At which biaxial strain in its plane does HfTiAs2Br2 (single layer) attain a mean nearest-neighbour distance of 2.623 Å, within 0.001 Å? The question was addressed by a series of PBE calculations in GPAW 26.7.0. The runs are restricted to the settings 0, +1, +2 and +4 %.

The first run, at +4 %, gave 2.635 Å. Because stretching a crystal usually moves its atoms apart, a result that is too high indicates on which side the next setting lies. +1 % was therefore run, giving 2.617 Å. A straight line through the last two runs reaches the target at about +2.0 %. The nearest available setting, +2 %, gave 2.623 Å. The target of 2.623 Å is thereby met within the tolerance, and the search was stopped.